# Search over share of Hf replaced by Ti for a specified mean nearest-neighbour distance of Hf3SnO8 (P3m1)

For Hf3SnO8 (P3m1), the share of Hf replaced by Ti is sought at which the mean nearest-neighbour distance equals 1.8776 Å to within 0.0050 Å. The mean nearest-neighbour distance is calculated with PBE using CP2K 2026.2. The accessible settings are limited to 0, 33.3, 66.7 and 100 %, and the answer is therefore confined to these values.

The series began at 66.7 %, with a result of 1.8359 Å. The value falls short of the target, and one run alone does not indicate the direction. A second run at 0 % gave 1.9309 Å. The last two results, joined by a straight line, indicate roughly 37 %. At 33.3 %, the closest setting, the result was 1.8793 Å. The result agrees with the target of 1.8776 Å within the tolerance, so no further runs are needed. The search took three runs.